We vary the strain along [110] under uniaxial stress for Ba2TaFeO6 (P4/mmm). The goal is a mean nearest-neighbour distance of 2.1543 Å, within 0.0007 Å. The calculations use CHGNet 0.3.0 in the chgnet package. The calculations can be done only at -4.5, -3, -1.5 and 0 %.

The first run is at 0 %. It gives 2.1690 Å.

The result so far is too high. We know that stretching a crystal usually moves its atoms apart. So the next run uses -3 %. It gives 2.1622 Å.

The result moved toward the target and stopped short. The next setting is -4.5 %, further on. It yields 2.1545 Å.

The value lies within the tolerance. We stop after three runs.